# Identifying crystals that contain aluminium with a target effective hole mass

From a pool of 11 crystals that contain aluminium, one candidate at a time is calculated with SCAN in VASP, with the goal of finding an effective hole mass of 1.953 mₑ to within 0.070 mₑ. The calculations employ structures relaxed in advance with PBE. Previously computed values of the band gap are collected for all candidates in the following table.

| candidate | structure | band gap (eV) |
|---|---|---|
| AlGaWO6 | P-42_1m | 1.717 |
| Al4SbAs3 | P-43m | 1.039 |
| ScAl2GaIn2N6 | Cm | 1.771 |
| ScAlSb2 | R3m | 1.058 |
| LaScAl2O6 | P-3m1 | 4.072 |
| Al2AsP | R3m | 1.722 |
| Al5GaIn6As2P10 | P1 | 1.458 |
| BaZrAl2O6 | P4/mmm | 2.066 |
| ScAlGaInO6 | Cm | 3.056 |
| YScAl2O6 | R32 | 4.503 |
| AlFe2BiO6 | R3 | 1.273 |

In the case of crystals that contain aluminium, earlier work shows that a larger band gap is largely associated with a larger effective hole mass, and the search is steered accordingly.

We begin with ScAl2GaIn2N6, for which the effective hole mass is 0.951 mₑ. Since the result lies below the target, the next candidate should have a larger band gap. The choice is ScAlGaInO6 (3.056 eV), giving 1.921 mₑ. The result agrees with 1.953 mₑ within the tolerance, so this crystal is the one sought.